A target density of states near the Fermi level among films with (001) faces that contain cobalt

Among 15 films with (001) faces that contain cobalt, we look for a density of states near the Fermi level of 0.81 states/eV per atom, within 0.03 states/eV per atom. Calculations with PBEsol in GPAW handle one candidate at a time. The following table shows the mean nearest-neighbour distance of each candidate. These values come from earlier calculations.

| candidate | crystal structure | film | mean nearest-neighbour distance (Å) |
|---|---|---|---|
| CoCu2(001) | I4/mmm | 5.5 Å | 2.459 |
| Co2C(001) | Pnnm | 7.1 Å | 1.852 |
| TiCoCu(001) | – | 9 Å, Co at the surface | 2.367 |
| LiCoAs(001) | P4/nmm | 12.1 Å | 2.442 |
| CoNi2CuRu(001) | – | 12 Å, Ru at the surface | 2.440 |
| Co(001) | fcc | 8.7 Å | 2.426 |
| Co2Ru(001) | C2/m | 11.4 Å | 2.444 |
| CoNiSiGe(001) | P2_1/m | 11.7 Å | 2.285 |
| FeCo(001) | Imma | 4.0 Å | 2.350 |
| CoWB(001) | Pnma | 9.8 Å | 2.139 |
| Co4AsP3(001) | – | 11 Å, As at the surface | 2.193 |
| CoPt(001) | Pmma | 13.7 Å | 2.569 |
| CoNiSi2(001) | P2_1 | 4.4 Å | 2.270 |
| CoPdGe2(001) | P2_1 | 14.6 Å | 2.401 |
| CoPtSiGe(001) | P2_1 | 11.0 Å | 2.359 |

For films with (001) faces that contain cobalt, the mean nearest-neighbour distance and the density of states near the Fermi level tend to rise together. Earlier results show that a larger mean nearest-neighbour distance mostly means a higher density of states near the Fermi level. The search follows that hint.

The first calculation is for CoNi2CuRu(001). It yields 1.28 states/eV per atom. The result is too high. The next pick is Co4AsP3(001), with a smaller mean nearest-neighbour distance of 2.193 Å. It returns 0.46 states/eV per atom. A straight line through the last two results puts the target at a mean nearest-neighbour distance of about 2.298 Å. Of the candidates left, CoNiSiGe(001) comes nearest, at 2.285 Å. It gives 0.49 states/eV per atom. This is below the target. A candidate with a larger mean nearest-neighbour distance should help, and Co(001) has one, at 2.426 Å. Its result is 1.17 states/eV per atom. Drawing a straight line through the last two results suggests a mean nearest-neighbour distance of about 2.351 Å. Next is FeCo(001), which comes nearest with 2.350 Å. It returns 0.80 states/eV per atom. It lies within the tolerance, so this is the crystal that was sought. The search took five runs.